Which biaxial strain in the (001) plane gives Li2AlGaO4 (C2/m) the wanted volume per atom

Runs with PBE in VASP 6.6.1 are used to locate the biaxial strain in the (001) plane at which the volume per atom of Li2AlGaO4 (C2/m) equals 8.966 Å³, within 0.020 Å³. Available settings for the runs: 0, +1, +2 and +3 %. No other values can be run.

Run 1, at +1 %, gives 8.851 Å³. So far the value is too low. The next run uses +3 %, chosen because stretching a crystal usually gives it more volume. It gives 9.086 Å³.

Straight-line estimate: +2.0 %. Next run at the nearest available setting, +2 %. Result 8.968 Å³. That meets the target 8.966 Å³ within tolerance. Search stopped after three runs.